The band gap of Cl (Cmce) should come to 2.33 eV, within 0.01 eV. I searched for the pressure that does this, using LDA in Elk. The structures were relaxed with HSE06+D3 before these calculations. The calculations can only be done at 0, 1.5, 3 and 6 GPa, so those are the values to pick from.

At 0 GPa, the result was 2.49 eV.
The first run used a setting at one end of the range, and its value was too high. So only settings on one side are left. Next I tried 1.5 GPa. It gives 2.43 eV.
A straight line through the two latest results hits the target near 4.0 GPa. The nearest setting is 3 GPa, and there the result was 2.40 eV.
From the last two runs, a linear estimate gives roughly 6.5 GPa. So I ran 6 GPa, the nearest setting. That gave 2.34 eV.
This lies within the tolerance of the target. The search took four runs.